The target is a lattice parameter a of 6.672 Å for AuSb2 (Pa-3), with a tolerance of 0.010 Å. The pressure is varied between runs, each calculated with PBE in GPAW. At settings other than 0, 2, 4 and 8 GPa, no runs could be done.

At 0 GPa, the first calculation yields 6.781 Å. It is known that pressure usually shortens the lattice parameters. With the current value too high, the search therefore moves to 2 GPa, where the result is 6.723 Å.

A straight line through the last two runs reaches the target at about 3.8 GPa. The nearest available setting is 4 GPa, which gives 6.673 Å. The deviation from the target is now within the tolerance, and the search is concluded.